So for HfNi2Si2 (I4/mmm), we're looking for the biaxial strain in the (001) plane where the mean nearest-neighbour distance comes out at 2.396 Å, within 0.001 Å. The runs are PBE, done in VASP 6.6.1. We can't pick any setting we like. We can run at -1.6, -0.8, 0, +0.8 and +1.6 %, and only there.

At +1.6 %, the result is 2.401 Å. That's our starting point. So far the value is too high. We know that stretching a crystal usually moves its atoms apart. So the next setting is +0.8 %. It gives 2.396 Å. That is inside the tolerance. We end the search after two runs.